For Ti2SiGe (C2/m), which biaxial strain in the (010) plane brings the Fermi velocity to 3.58 ×10⁵ m/s, within 0.01 ×10⁵ m/s? We calculate it with PBE, using CP2K. The available runs are at -3.6, -2.4, -1.2 and 0 % only.

Starting from 0 %, we obtain 3.38 ×10⁵ m/s. The first run used a setting at the end of the range. Its result was too low. Only settings on one side remain. The next run uses -1.2 %. It gives 3.49 ×10⁵ m/s. A linear estimate through the last two runs points to about -2.2 %. We run the nearest setting, -2.4 %, and obtain 3.58 ×10⁵ m/s. That lands within the tolerance around the target 3.58 ×10⁵ m/s, and we stop.